# The minimum direct gap across crystals that contain gallium: finding a match to a target

Which of 11 crystals that contain gallium has a minimum direct gap of 3.700 eV, to within 0.100 eV? We calculate the minimum direct gap with revPBE in Quantum ESPRESSO, one candidate at a time. Before these calculations, the structures were relaxed using PBE, which is not the method used for the values here. We already have the mean atomic mass for all candidates. These values are listed here.

```
candidate   structure  mean atomic mass (u)
Ga6As5P            Cm                    69
Al3GaIn2N6       P3m1                    39
AlGa3O6            Cm                    33
ScGaO3            R3c                    33
Al3GaB2N6        P3m1                    21
LuAlGa2O6          Cm                    44
Ga3InO6            Cm                    42
ScGa3O6            Cm                    35
AlGaIn2N4          Pm                    48
ScGaN2           R-3m                    36
LuGa3O6            Cm                    48
```

For crystals that contain gallium, previous results suggest that the minimum direct gap is mostly smaller where the mean atomic mass is higher. The choice is guided by this. We calculate ScGaN2 first and obtain 2.718 eV. Too low. The next candidate, AlGa3O6, has a lower mean atomic mass (33 u) and gives 2.748 eV. That is too low, so next we take a crystal with a lower mean atomic mass: Al3GaB2N6, whose mean atomic mass is 21 u. It gives 3.643 eV. So this crystal is the answer, matching 3.700 eV closely enough.